The aim here is to find the pressure that gives Al3InAs2P2 (R3m) a volume per atom of 21.8 Å³ within 0.1 Å³. All calculations were done with PBEsol in VASP. Only 0, 1, 2 and 4 GPa can be used as settings.

The first run, at 0 GPa, gives 22.9 Å³. The value so far is too high. Since pressure lowers the volume per atom, I moved to 1 GPa, which gave 22.6 Å³. A straight line through the last two runs reaches the target at about 3.7 GPa. The nearest available setting is 4 GPa, which gives 21.8 Å³. That is close enough to the target of 21.8 Å³, and no further runs were needed.

All runs discussed above are listed in the table that follows, from first to last.

```
pressure (GPa),volume per atom (Å³)
0,22.9
1,22.6
4,21.8
```